## Tuning the in-plane stress of Mg3ZnO4 (Pm-3m) by biaxial strain in the (001) plane

This section asks which biaxial strain in the (001) plane gives Mg3ZnO4 (Pm-3m) an in-plane stress of 2.619 GPa, within 0.500 GPa, and answers it with LDA calculations in CP2K 2026.2. Calculations can be done at -1.6, -0.8, +0.8 and +1.6 % and at no other setting.

At +1.6 %, the first run gives 4.765 GPa.

It is known that more stretching needs more tensile stress. With the current value too high, the search continues at +0.8 %, which yields 2.515 GPa.

With this value the target of 2.619 GPa is met, and no further run is needed.